Here, PBE calculations in the unnamed plane-wave code locate the strain along [0001] under uniaxial stress that gives Si2GeN4 (R3m) a density of 4.98 g/cm³ to within 0.01 g/cm³. Only the settings -3, -1.5, 0, +1.5 and +3 % are available for this search.

At 0 %, the first calculation gives 4.86 g/cm³.

So far the result is too low, and stretching a crystal usually lowers its density. The next run therefore uses −3 % and yields 4.98 g/cm³.

The value falls within the tolerance of the target, which ends the search.